The question is which of 12 crystals of space group R3m has an elastic constant C33 of 143.2 GPa, within 10.0 GPa. The elastic constant C33 is calculated for one candidate at a time with PET-OMAD-S in UPET 0.3.1.

The volume per atom of each candidate, known from earlier calculations, is listed in the table below.

```json
[
  {"candidate": "GaAl3As4", "volume per atom (Å³)": 22.9},
  {"candidate": "In2SbAs", "volume per atom (Å³)": 31.4},
  {"candidate": "GaBN2", "volume per atom (Å³)": 8.6},
  {"candidate": "ZrHf2N4", "volume per atom (Å³)": 13.1},
  {"candidate": "PtPbTeSe", "volume per atom (Å³)": 24.2},
  {"candidate": "GaIn3As3P", "volume per atom (Å³)": 26.2},
  {"candidate": "Ga7As3N4", "volume per atom (Å³)": 15.7},
  {"candidate": "HfCdAu2Sn2", "volume per atom (Å³)": 22.4},
  {"candidate": "Ge7Sn3", "volume per atom (Å³)": 26.3},
  {"candidate": "ZrVCN", "volume per atom (Å³)": 10.4},
  {"candidate": "Si5Ge4Sn", "volume per atom (Å³)": 22.3},
  {"candidate": "LuScPt2Bi2", "volume per atom (Å³)": 23.1}
]
```

Earlier results for crystals of space group R3m show that those with a larger volume per atom mostly have a lower elastic constant C33. This was used to guide the choice of candidates. For ZrVCN, the first candidate, an elastic constant C33 of 433.7 GPa is calculated. Since the value is too high, a larger volume per atom is looked for. Si5Ge4Sn (22.3 Å³) is chosen and gives 137.4 GPa. This crystal is therefore the one that was sought, and the search ends after two runs.